At which strain along [010] under uniaxial stress does the volume per atom of Li2HgGeO4 (C222_1) come to 12.78 Å³, within 0.01 Å³? To answer this, SevenNet-0+D3(BJ) calculations are run in SevenNet at several settings. The set of settings for which runs can be carried out is fixed to -1.5, 0, +1.5 and +3 %.

The first run, at -1.5 %, gives 12.72 Å³.

So far the value is too low. It is known that stretching a crystal usually gives it more volume, and this points to 0 % as the next setting. The run there returns 12.78 Å³. This value matches 12.78 Å³ within the tolerance, which ends the search.